Target: a change in volume per atom of 3.3 %, within 0.2 %, among 15 lead-doped crystals. Each candidate is calculated in turn with PBE in VASP.

Earlier calculations give the following values of distance to the site's neighbours for the candidates.

| candidate | crystal structure | defect | mean distance to neighbours (Å) |
|---|---|---|---|
| GaIn3As2P2 | Cm | Pb-doped, cell of 32 atoms | 2.74 |
| GaIn2As2P | P3m1 | Pb-doped, cell of 24 atoms | 2.73 |
| Ti2SnC | P6_3/mmc | Pb-doped, cell of 32 atoms | 3.09 |
| HfWN2 | P-6m2 | Pb-doped, cell of 36 atoms | 2.52 |
| GaAs | zinc blende | Pb-doped, cell of 32 atoms | 2.76 |
| TiTaSi2C4 | P3m1 | Pb-doped, cell of 32 atoms | 2.24 |
| Zr2Co2BiSb | R3m | Pb-doped, cell of 24 atoms | 2.71 |
| AlGa2As3 | P3m1 | Pb-doped, cell of 24 atoms | 2.75 |
| HfTiN2 | Cmmm | Pb-doped, cell of 24 atoms | 2.43 |
| AlGa3O6 | R3 | Pb-doped, cell of 40 atoms | 2.28 |
| B6P | R-3m | Pb-doped, cell of 28 atoms | 2.15 |
| NaFeO2 | C2/m | Pb-doped, cell of 32 atoms | 2.46 |
| AlGaAsN | R3m | Pb-doped, cell of 28 atoms | 2.65 |
| TaP | WC type | Pb-doped, cell of 36 atoms | 2.71 |
| AlInSbAs | R3m | Pb-doped, cell of 28 atoms | 2.87 |

Among lead-doped crystals, a larger distance to the site's neighbours has mostly gone with a smaller change in volume per atom in earlier results. The choice is guided by this. A first calculation, for Pb-doped TaP, gives 2.4 %. The result is too low, so a crystal with a smaller distance to the site's neighbours is taken next: Pb-doped AlGaAsN, with 2.65 Å. It gives 1.2 %. The rule of thumb fails for Pb-doped AlGaAsN: its result lies further from the target. The distance to the site's neighbours therefore does not decide alone. More candidates follow. To bring the result up, Pb-doped HfTiN2 is calculated next, with a smaller distance to the site's neighbours of 2.43 Å. It gives 6.0 %. Linear estimate: a distance to the site's neighbours of about 2.55 Å. Nearest remaining candidate: Pb-doped HfWN2, at 2.52 Å. Result: 1.9 %. From a straight line through the two latest results, a distance to the site's neighbours of about 2.49 Å is expected to meet the target. Pb-doped NaFeO2, with 2.46 Å, is nearest among the remaining ones. Result: 3.3 %. This crystal meets the target. The search was completed in five runs.